### Finding a crystal with a target minimum direct gap among crystals of two elements

I looked for a crystal among 10 crystals of two elements whose minimum direct gap is 1.48 eV to within 0.20 eV, computing one at a time with LDA (VWN) in FLEUR MaX-R8.1. All structures had been relaxed with PBEsol before these runs.

The mean atomic mass is already known for each candidate:

```
candidate            mean atomic mass (u)
Li2O (antifluorite)                  9.96
CdSe2 (Pa-3)                        90.12
AlN (NiAs type)                     20.49
SnC (P6_3mc)                        65.36
PtAs2 (Pa-3)                       114.97
Mg3P2 (P-3m1)                       26.97
FeS2 (Pnnm)                         39.99
ZnS (zinc blende)                   48.72
Si3Ge5 (P-43m)                      55.93
WO3 (ReO3 type)                     57.96
```

For crystals of two elements, previous calculations show mean atomic mass and minimum direct gap mostly moving in opposite directions: a higher mean atomic mass, a smaller minimum direct gap. The choice follows from that.

1. The first candidate is CdSe2, with a minimum direct gap of 0.66 eV.
2. Too low. A lower mean atomic mass should help, so the next candidate is SnC, with a mean atomic mass of 65.36 u. It gives 0.91 eV.
3. As the value fell short of the target, Si3Ge5, whose mean atomic mass is lower at 55.93 u, was calculated next and gave 0.44 eV.
4. The result of Si3Ge5 moved away from the target, so the mean atomic mass is only part of the picture. As the value fell short of the target, FeS2, whose mean atomic mass is lower at 39.99 u, was calculated next and gave 1.20 eV.
5. A straight line through the last two results puts the target at a mean atomic mass of about 34.12 u. Closest among those left is Mg3P2 (26.97 u), which gives 1.68 eV.

So this one matches 1.48 eV, and the search ends here.